Search over thickness of a film with (10-10) faces for a target surface energy in Ni2Pd (CdI2 type)

Calculations with PBE in VASP were run to find the thickness of a film with (10-10) faces that brought the surface energy of Ni2Pd (CdI2 type) to 1.698 J/m² within 0.005 J/m². Only the settings 4.6, 6.9, 9.1 and 11.4 Å were available for runs.

Run one was done at 9.1 Å and gave 1.718 J/m².

This was too high. With only one run, the direction was not yet known, so a second run was made at 11.4 Å. It gave 1.700 J/m².

This satisfied the target value, 1.698 J/m², within the tolerance. The search was stopped after two runs.